**Matching a required volume per atom of CoNiPt2 (P3m1) through the biaxial strain in the (0001) plane**

I wanted to know at which biaxial strain in the (0001) plane the volume per atom of CoNiPt2 (P3m1) would come to 12.906 Å³, within 0.040 Å³. This was worked out with PBEsol calculations in GPAW. Runs were possible only at the settings -3, -1.5, 0, +1.5 and +3 %, so the calculations were limited to these values.

At -3 %, the first calculation gave 12.671 Å³.

At this point the value was too low. From physics, stretching a crystal usually gives it more volume. Following this, -1.5 % was run next and gave 12.910 Å³. This result was close enough to the target of 12.906 Å³, and the search was stopped after two runs.